The search concerned 8 crystals with the half-Heusler structure. A transverse speed of sound of 2.67 km/s, with a tolerance of 0.06 km/s, was to be found, and the candidates were calculated one at a time at the LDA level with VASP 6.6.1. The following table lists the candidates together with their known mean atomic mass.

| candidate | mean atomic mass (u) |
|---|---|
| ZrPtGe | 120 |
| LiAlGe | 36 |
| ScPdSb | 91 |
| ScNiSb | 75 |
| LiZnN | 29 |
| HfPtGe | 149 |
| TiPtGe | 105 |
| HfPtSi | 134 |

For crystals with the half-Heusler structure, it was found earlier that the transverse speed of sound is mostly lower where the mean atomic mass is higher. This trend is used in selecting candidates.

The search was started with ScNiSb. Its transverse speed of sound was found to be 3.31 km/s. Since the last result was too high, a candidate with a higher mean atomic mass was taken. For TiPtGe (105 u), 2.53 km/s was obtained. Drawing a straight line through the previous two results pointed to a mean atomic mass of about 100 u. Among those left, ScPdSb (91 u) was closest. Its result was 2.68 km/s. The target of 2.67 km/s is thus met within the tolerance, and the search is concluded after three runs.